The question was which of these 10 crystals with the Heusler structure that contain copper has a density of 9.476 g/cm³, give or take 0.200 g/cm³. I ran the candidates one by one with PET-OMAD-S in UPET 0.3.1.

Each candidate's mean atomic mass was already available:

| candidate | mean atomic mass (u) |
|---|---|
| TiInCu2 | 72.4 |
| ZrAlCu2 | 61.3 |
| LiCuPd2 | 70.8 |
| LuTlCu2 | 126.6 |
| HfAlCu2 | 83.1 |
| Al2CuAg | 56.3 |
| LiZnCu2 | 49.9 |
| TiAlCu2 | 50.5 |
| TiTaCu2 | 89.0 |
| ZrZnCu2 | 70.9 |

Among crystals with the Heusler structure that contain copper, a higher mean atomic mass mostly goes with a higher density. That guides the choice here.

I started with ZrAlCu2, which gave 6.938 g/cm³.

The result was below the target. So I went to a higher mean atomic mass and chose TiTaCu2 (89.0 u). That gave 10.336 g/cm³.

A straight line through the last two results puts the target at a mean atomic mass of about 82.0 u. Of those left, HfAlCu2 comes nearest, at 83.1 u. It gave 9.554 g/cm³.

That matches 9.476 g/cm³ within the tolerance. This is the one. It took three runs.